For InP (zinc blende), the task is to find the thickness of a film with (110) faces at which the surface energy equals 0.682 J/m² to within 0.001 J/m². The runs below are PBEsol calculations done in VASP. Keep in mind that the settings are fixed in advance. Only 4.2, 8.3, 12.5 and 16.6 Å can be used.

The first run, at 4.2 Å, gives 0.563 J/m². The first run used a setting at one end of the range, and its value came out too low. Only settings on one side remain, so the next run uses 8.3 Å. It gives 0.672 J/m².

The last step went the right way but not far enough. The next run goes further, to 16.6 Å, and gives 0.684 J/m². The target is bracketed by the runs at 8.3 Å and 16.6 Å. A run at 12.5 Å, in between, gives 0.682 J/m². This is within the tolerance, so the search ends after four runs.